At which pressure does the density of Ba2ZnMoO6 (Fm-3m) come to 6.67 g/cm³, within 0.03 g/cm³? This question is addressed by PBE calculations performed with the unnamed plane-wave code. The settings considered here are limited to 0, 4, 8, 12 and 16 GPa.

At 0 GPa, the first run returns 6.46 g/cm³. The present value is too low. Because pressure raises the density, the appropriate next setting is 4 GPa, and this yields 6.65 g/cm³. Agreement with 6.67 g/cm³ is thus achieved within the tolerance, concluding the search after two runs.